Which of 15 crystals of four elements has a density of 3.48 g/cm³, within 0.30 g/cm³? To find out, the density is calculated with MACE-MPA-0 in MACE 0.3.16 for one candidate at a time.

The known values of the mean atomic mass for all candidates are collected in the table below.

| candidate | mean atomic mass (u) |
|---|---|
| AgAuPdSn (R-3m) | 132.49 |
| Mn6GeSnC2 (P4/mmm) | 54.50 |
| Zn5TeSe2S2 (R3m) | 67.66 |
| HfNbCN (R3m) | 74.35 |
| AlGaAg2O4 (P-3m1) | 47.06 |
| K2BiSbO6 (R3) | 50.49 |
| Cr3Mo3CN5 (P3m1) | 43.82 |
| Al4As2PN (Cm) | 37.84 |
| Al2GaInS6 (R3) | 43.09 |
| Y5ScAs3Te3 (Cm) | 91.42 |
| La2GaAgAu4 (R-3m) | 155.41 |
| LaTaSi2O8 (I-4) | 42.00 |
| LuSc2AlO6 (R3) | 38.79 |
| CrW2CN2 (Amm2) | 76.62 |
| YScIn2N4 (Cm) | 52.44 |

For crystals of four elements, earlier results indicate that the density is mostly higher where the mean atomic mass is higher. The choice of candidates follows this trend.

The search opens with YScIn2N4, which gives 6.67 g/cm³. This is too high, so the next candidate should have a lower mean atomic mass. We take Al4As2PN, with a mean atomic mass of 37.84 u, and obtain 3.34 g/cm³. This is close enough to the target of 3.48 g/cm³, so this is the crystal we set out to find.